**Target volume per atom: a search among crystals that contain titanium**

Which of the 14 crystals that contain titanium has a volume per atom of 10.27 Å³, to within 0.30 Å³? The volume per atom is calculated for one candidate at a time with PET-OMAD-S in UPET 0.3.1.

For all candidates, the mean atomic mass is available in advance:

```
candidate,mean atomic mass (u)
Ti2CN (Pmmn),30.44
Ti2N2O (Cmc2_1),27.95
TiSiC2 (Cm),24.99
BaTiAg2Sb4 (P4mm),111.00
TiSi2N4 (Cc),22.87
TiTaSi4 (Amm2),56.86
TiNbSi2Ge2 (F222),57.03
Ti2Cd (I4/mmm),69.38
TiRuW2O8 (Pm),53.72
Ti3Ag (P6_3/mmc),62.87
Ti3GeO8 (Cmmm),28.69
Mg2HfTiO6 (Fm-3m),37.10
TiW (CsCl type),115.85
TiMoN2 (P4/mmm),42.96
```

The choice of candidate is guided by earlier results for crystals that contain titanium: in these, the mean atomic mass and volume per atom mostly rise together, so a higher mean atomic mass points to a larger volume per atom.

1. We begin with BaTiAg2Sb4, which gives 24.76 Å³.
2. As the value exceeds the target, a crystal with a lower mean atomic mass is chosen next. This is TiSi2N4, at 22.87 u, and the result is 10.34 Å³.

This is the crystal the search was looking for, so it ends here.